I am looking for a crystal among 10 crystals that contain rubidium whose band gap is 1.38 eV, give or take 0.20 eV. Each candidate is calculated separately with r2SCAN in VASP.

The table below gives the known mean atomic mass of each candidate.

\begin{tabular}{lr}
\hline
candidate & mean atomic mass (u) \\
\hline
CsRbZrF6 (P-3m1) & 47.1 \\
RbAu3S2 (C2/m) & 123.4 \\
RbGeI3 (R3m) & 107.8 \\
RbI (CsCl type) & 106.2 \\
Rb2SnBr6 (Fm-3m) & 85.5 \\
RbZn2BO3F2 (R32) & 34.8 \\
Rb3K3Bi2 (P-6m2) & 99.0 \\
Rb2Au2I3Cl3 (P1) & 105.2 \\
RbPt2S3 (R-3m) & 95.3 \\
RbClO3 (R3m) & 33.8 \\
\hline
\end{tabular}

Earlier results for crystals that contain rubidium show that those with a higher mean atomic mass mostly have a smaller band gap. This relation guides the choice among the candidates.

1. First run: Rb2Au2I3Cl3, giving 0.43 eV.
2. Below the target, so next comes RbPt2S3, whose mean atomic mass is lower at 95.3 u. It gives 1.44 eV.

The result meets the target value 1.38 eV, so this is the crystal I was looking for.